Which of 11 crystals that contain aluminium has a minimum direct gap of 2.739 eV, within 0.100 eV? We calculate the minimum direct gap for one candidate at a time, with PBEsol in Quantum ESPRESSO.

Each candidate's formation energy is known from earlier calculations and is shown below.

| candidate | structure | formation energy (eV/atom) |
|---|---|---|
| YAl6GaN8 | Pm | −1.30 |
| Al4GaSb2As3 | I-4m2 | −0.28 |
| ScAl5N6 | P-4m2 | −1.48 |
| AlGeP | P3m1 | −0.33 |
| ScAlN2 | P-4m2 | −1.50 |
| AlGa2InP4 | P3m1 | −0.37 |
| AlBPN | R3m | −0.82 |
| AlIn3AsP3 | P3m1 | −0.26 |
| Y2Sc3AlN6 | Cm | −1.77 |
| LiAlO2 | P3m1 | −2.52 |
| Al2Ga3Sb3P2 | Cm | −0.23 |

Earlier results show a rule for crystals that contain aluminium: if the formation energy is higher, the minimum direct gap is mostly smaller. The choice follows this rule.

The calculation for AlGeP, the first candidate, gives 1.007 eV.

That is too low, so the next crystal should have a lower formation energy: ScAlN2, with −1.50 eV/atom. It gives 2.864 eV.

Draw a straight line through the last two results: it reaches the target at a formation energy of about −1.42 eV/atom. Among those left, ScAl5N6 with −1.48 eV/atom is nearest. Its result is 2.719 eV.

This crystal meets the target within the tolerance, and the search ends after three runs.